We look for the biaxial strain in the (001) plane that brings the in-plane stress of Si7Sn (Pm) to 1.76 GPa (tolerance 0.20 GPa), calculating with PET-OMat-S in UPET. Only a fixed set of settings can be run here: -1, -0.5, +0.5 and +1 %.

The search begins at −0.5 %, with a result of −0.86 GPa.

We are too low at the moment. Since more stretching needs more tensile stress, +1 % is the sensible next step. It comes out at 1.68 GPa. That matches 1.76 GPa within the tolerance, so no more runs are needed.